Question: at which strain along [010] under uniaxial stress does the transverse strain of HfO2 (Pca2_1) reach 0.5 %, within 0.1 %? We answer this with PBEsol calculations in VASP 6.6.1. Runs are only possible at -1.6, -0.8, +0.8 and +1.6 %.

At +0.8 %, the first calculation gives -0.2 %. So far the result is too low. From physics, a crystal that is stretched in one direction usually shrinks across it. The next setting is chosen on the side this points to. -0.8 % gives 0.2 %.

The last two runs suggest, by a straight line, a setting of about -2.00 %. The closest we can use is -1.6 %. It gives 0.5 %. That is within the tolerance of the target. The search ends here.